The question for GaInBi2S6 (P-6m2) is at which strain along [0001] under uniaxial stress its transverse strain reaches 1.061 %, within 0.090 %. We answer it with SevenNet-0 calculations in SevenNet. The settings available for runs are -3, -1.5, +1.5 and +3 %, and only those.

The first run, at −1.5 %, gives 0.495 %. So far the result is too low. We know that a crystal that is stretched in one direction usually shrinks across it, so that points to −3 % as the next setting. It gives 1.042 %. The search ends here, since this is within the tolerance. Total: two runs.